## Screening crystals of space group Imm2 for a target Debye temperature

Among 14 crystals of space group Imm2, the aim is a Debye temperature of 196 K within 10 K. Candidates are calculated one after another with MACE-MPA-0 in MACE 0.3.16.

For each candidate, the table gives the known mean atomic mass.

| candidate | mean atomic mass (u) |
|---|---|
| Cd2MoC2 | 68.96 |
| TiTaN2 | 64.21 |
| Ge2SeS3 | 53.40 |
| Hf2Ti4TaNbO16 | 44.93 |
| Ga5Sb4As | 91.06 |
| GePb3C2 | 119.71 |
| BaTiSnPbO6 | 60.71 |
| ZrSi4Ge4C | 50.61 |
| ZrHfTiSiO8 | 39.47 |
| Zn6CdO7 | 44.05 |
| TiMo3N2 | 60.62 |
| Mg2SiH2O5 | 15.87 |
| Ta3WN4 | 97.84 |
| LiLaRu2O6 | 44.40 |

In earlier results for crystals of space group Imm2, those with a higher mean atomic mass were mostly the ones with a lower Debye temperature. This is used to pick the next candidate.

Starting with Ga5Sb4As, the calculation gives 240 K. Too high. Moving to a higher mean atomic mass, the next choice is Ta3WN4 (97.84 u), which yields 437 K. The result for Ta3WN4 moved away from the target, against the rule of thumb, so the mean atomic mass is not all that counts. The search continues. For GePb3C2, chosen for its higher mean atomic mass of 119.71 u after a result that was too high, the calculation gives 201 K. This is the crystal that was looked for, and the search ends here.